Among 8 crystals of space group P3m1, I looked for one with a density of 5.7 g/cm³, within 0.1 g/cm³. I calculated the density with LDA in CP2K 2026.2, one candidate at a time.

The mean atomic mass of each candidate was already known. I list it below.

```json
[
  {"candidate": "GaAlSb2", "mean atomic mass (u)": 85},
  {"candidate": "Si2Ge5C", "mean atomic mass (u)": 54},
  {"candidate": "GaIn2SbAs2", "mean atomic mass (u)": 95},
  {"candidate": "Ge11Sn5", "mean atomic mass (u)": 87},
  {"candidate": "AlAgSb2S5", "mean atomic mass (u)": 60},
  {"candidate": "AlInAs2", "mean atomic mass (u)": 73},
  {"candidate": "In2AsN", "mean atomic mass (u)": 80},
  {"candidate": "AlGaAsP", "mean atomic mass (u)": 51}
]
```

Earlier results show that, among crystals of space group P3m1, a higher mean atomic mass mostly goes with a higher density. This guided which candidate I tried next.

First I calculated GaAlSb2 and got 5.0 g/cm³.

That is too low, so I moved to a crystal with a higher mean atomic mass: GaIn2SbAs2, at 95 u. It gave 5.7 g/cm³.

That matches the target of 5.7 g/cm³ within the tolerance, which makes this crystal the one sought. The search took two runs.